## Which pressure gives ScAlN2 (P4/mmm) the wanted lattice parameter c

The target was a lattice parameter c of 4.3516 Å for ScAlN2 (P4/mmm), within 0.0030 Å, reached by varying the pressure. The calculations used PBE in VASP 6.6.1. Runs were possible only at 0, 3, 6 and 9 GPa.

The first run, at 3 GPa, gave 4.3311 Å.

The last value came out too low. As pressure usually shortens the lattice parameters, the appropriate side was clear, and 0 GPa produced 4.3516 Å. This was within the tolerance, and the search for 4.3516 Å ended after two runs.